Among 8 crystals that contain gallium, I searched for one whose bulk modulus is 49.0 GPa to within 2.0 GPa. Each candidate was calculated separately with SOGGA in VASP 6.6.1.

From earlier calculations I already have the mean nearest-neighbour distance for every candidate, as shown in the following table.

| candidate | structure | mean nearest-neighbour distance (Å) |
|---|---|---|
| CaMgGaAgSe4 | I-4 | 2.51 |
| NaGa2AgSe4 | I-4 | 2.48 |
| Ga2SbAsN2 | P3m1 | 2.13 |
| Mg2GaAgSe4 | I-42m | 2.47 |
| GaAgSe2 | I-42d | 2.46 |
| Ga6As5N | P31m | 2.23 |
| AlGa2AsN2 | P3m1 | 2.01 |
| Ga2InAsN2 | P3m1 | 2.09 |

Earlier results for crystals that contain gallium show that those with a larger mean nearest-neighbour distance mostly have a lower bulk modulus. I use this to guide the choice. I started with GaAgSe2 and obtained 62.7 GPa. To bring the value down, I picked CaMgGaAgSe4, with a larger mean nearest-neighbour distance (2.51 Å), and got 49.1 GPa. That matches the target of 49.0 GPa within the tolerance, so this is the crystal I was after.